Strain along [100] under uniaxial stress and the transverse strain of Se3Cl2 (P2_1/c)

Calculations with r2SCAN+D3(BJ) in VASP were used to find at which strain along [100] under uniaxial stress the transverse strain of Se3Cl2 (P2_1/c) came to 0.53 %, within 0.05 %. No runs were possible at settings other than -2.4, -1.2, +1.2 and +2.4 %.

A first run was made at -1.2 %, giving 0.25 %. The last value was too low. The next setting, -2.4 %, was taken from the side indicated by the fact that a crystal that is stretched in one direction usually shrinks across it, and the run gave 0.51 %. Since this lay within the tolerance, the search was complete.